Target lattice parameter a for K2Hg2BiSb (P-6m2): search over pressure

At which pressure does the lattice parameter a of K2Hg2BiSb (P-6m2) come to 4.851 Å, within 0.003 Å? Calculations with PBEsol in GPAW 26.7.0 are used to answer this. Runs can be performed at 0, 1, 2 and 3 GPa, and at no other setting.

The first run, at 0 GPa, gives 4.880 Å. It is known that pressure usually shortens the lattice parameters. As the value was too high, the search moved to 2 GPa, and the result was 4.842 Å. Since the results at 0 GPa and 2 GPa bracket the target, a run is made at 1 GPa, which lies between them. It gives 4.856 Å. The target of 4.851 Å falls between the results for 1 GPa and 2 GPa, which are neighbouring settings. Both results miss it by more than the tolerance. The nearest is 1 GPa, which gives 4.856 Å. On a straight line between the two, the target corresponds to roughly 1.4 GPa.